The question here is at which share of K replaced by Rb the band gap of K3Cr2AgO8 (P-3m1) reaches 2.292 eV, within 0.006 eV. It is answered with PBE calculations in GPAW. For this question the available runs cover 0, 33.3, 66.7 and 100 % only.

At 100 %, the starting point, the calculation yields 2.455 eV.

Too high at the extreme setting, so the next run moves inward. At 33.3 % the result is 2.303 eV.

Since the target has not yet been reached, the search continues in the same direction to 0 %, where the result is 2.273 eV.

Although 0 % and 33.3 % are adjacent settings whose results enclose the target of 2.292 eV, neither falls within the tolerance, so the search finds no match. Of the two, 33.3 % comes closest at 2.303 eV. A linear interpolation between them suggests the target would be reached near 21 %.

All runs from the steps above are collected in the table below, kept in the order in which they were done.

| share replaced (%) | band gap (eV) |
|---|---|
| 100 | 2.455 |
| 33.3 | 2.303 |
| 0 | 2.273 |